Crystals of space group P4/nmm: selection by effective electron mass

Which of 8 crystals of space group P4/nmm has an effective electron mass of 0.306 mₑ, within 0.009 mₑ? To answer this, the effective electron mass is calculated for one candidate at a time with LDA in SIESTA.

Known from earlier calculations, the minimum direct gap of the candidates is as follows.

| candidate | minimum direct gap (eV) |
|---|---|
| LiHO | 4.2 |
| RbLiS | 3.1 |
| NaLiS | 3.2 |
| KLiS | 3.3 |
| SrCdAsF | 1.0 |
| LiInO2 | 1.3 |
| SrCdSbF | 0.8 |
| PbClF | 3.2 |

Among crystals of space group P4/nmm, a larger minimum direct gap has mostly gone with a larger effective electron mass in earlier results. The choice of candidate follows this.

Calculation begins with KLiS, which gives 0.334 mₑ. The value is above the target. Moving to a smaller minimum direct gap, the search turns to RbLiS (3.1 eV), which gives 0.308 mₑ. Since its value falls within the tolerance, this crystal is the one sought.